The goal is the pressure that brings the maximum atomic spin moment of NbVO4 (Cmmm) to 1.459 μB, within 0.005 μB. We calculate with PBEsol in VASP. Runs exist only at the following settings: 0, 4, 8 and 16 GPa.

We start at 0 GPa and obtain 1.485 μB. A value that is too high at the outermost setting leaves only one direction open. The search therefore tries 8 GPa next and obtains 1.429 μB. The last two runs, joined by a straight line, point to about 3.7 GPa. The closest available setting, 4 GPa, gives 1.456 μB. The target, 1.459 μB, is reached within the tolerance, and the search stops.

Here, in chronological order, are all the runs covered above.

| pressure (GPa) | max. spin moment of an atom (μB) |
|---|---|
| 0 | 1.485 |
| 8 | 1.429 |
| 4 | 1.456 |